Selecting one of the crystals of four elements by its mean nearest-neighbour distance

Among 12 crystals of four elements, we seek one whose mean nearest-neighbour distance is 2.34 Å, to within 0.04 Å. Each candidate is calculated in turn with PET-OMat-S, using UPET 0.3.1.

We have at our disposal the mean atomic mass of each candidate, listed in the table below.

<table>
<tr><th>candidate</th><th>structure</th><th>mean atomic mass (u)</th></tr>
<tr><td>KTi2BiO6</td><td>P4/mmm</td><td>44</td></tr>
<tr><td>Li16Sb2N8O</td><td>R-3</td><td>18</td></tr>
<tr><td>Al6Ni2PtRh3</td><td>P4mm</td><td>65</td></tr>
<tr><td>Cs2LiYCl6</td><td>Fm-3m</td><td>57</td></tr>
<tr><td>MgSi2GeAs4</td><td>I-4</td><td>57</td></tr>
<tr><td>Pb4Te2SeS</td><td>Pmmm</td><td>149</td></tr>
<tr><td>YScInN3</td><td>I4mm</td><td>48</td></tr>
<tr><td>Cs2MnCuI6</td><td>P-3m1</td><td>115</td></tr>
<tr><td>GaIn5As5N</td><td>Cm</td><td>86</td></tr>
<tr><td>Ga10As4PN5</td><td>Pm</td><td>55</td></tr>
<tr><td>ZnCdHgSe3</td><td>P3m1</td><td>103</td></tr>
<tr><td>Cu2AuAsS4</td><td>P-42m</td><td>66</td></tr>
</table>

The choice is guided by a tendency seen in earlier results for crystals of four elements: a higher mean atomic mass mostly goes with a larger mean nearest-neighbour distance. We begin with Li16Sb2N8O, for which the calculation gives 2.02 Å. Since the value is too low, the next candidate should have a higher mean atomic mass. We choose KTi2BiO6 (44 u), which gives 2.11 Å. The last two results suggest, on a straight line, a mean atomic mass of about 110 u. We therefore calculate Cs2MnCuI6, whose mean atomic mass of 115 u is the closest remaining, and obtain 3.11 Å. Too high a value calls for a lower mean atomic mass. The next candidate is YScInN3, at 48 u, and it yields 2.28 Å. A linear estimate from the last two results places the target near a mean atomic mass of 53 u. The closest remaining candidate is Ga10As4PN5, with 55 u. It yields 2.13 Å. The result for Ga10As4PN5 has moved away from the target, contrary to the rule of thumb. Evidently the mean atomic mass is not all that determines the outcome. The search continues. Since the value is too low, the next candidate should have a higher mean atomic mass. We choose Cu2AuAsS4 (66 u), which gives 2.33 Å. The result matches the target of 2.34 Å within the tolerance, so this is the crystal we were looking for.